Isotropic strain needed to reach a target pressure in Se (P3_121)

At which isotropic strain does the pressure of Se (P3_121) reach -1.22 GPa, within 0.20 GPa? This is answered here by calculations with r2SCAN in the unnamed plane-wave code. Keep in mind that runs exist only for -1.55, -1.42, -0.33, +0.51, +0.71, +2.86, +4.95 and +5.55 %, so the answer must be one of these settings.

At +0.51 %, the starting point, the result is -0.28 GPa.

Because compressing the lattice raises the pressure, a result that is too high tells us which side to search on. The next run uses +2.86 % and gives -1.34 GPa. The run at +2.86 % gives -1.34 GPa, which meets the target. In total the search needed two runs.